**Tuning the density of NbN (NiAs type) by strain along [0001] under uniaxial stress**

Target: a density of 8.062 g/cm³ for NbN (NiAs type), within 0.006 g/cm³. Variable: strain along [0001] under uniaxial stress. Method: PBE in CP2K. The calculations can be done at 0, +0.8, +1.6 and +2.4 % and at no other setting.

Start at 0 %. Result: 8.183 g/cm³. Because stretching a crystal usually lowers its density and the current value is too high, the next setting to try is +1.6 %. This yields 8.105 g/cm³.

A straight line through the last two runs reaches the target at about +2.48 %. The nearest available setting is +2.4 %. It gives 8.066 g/cm³. This lies within the tolerance. The search ends.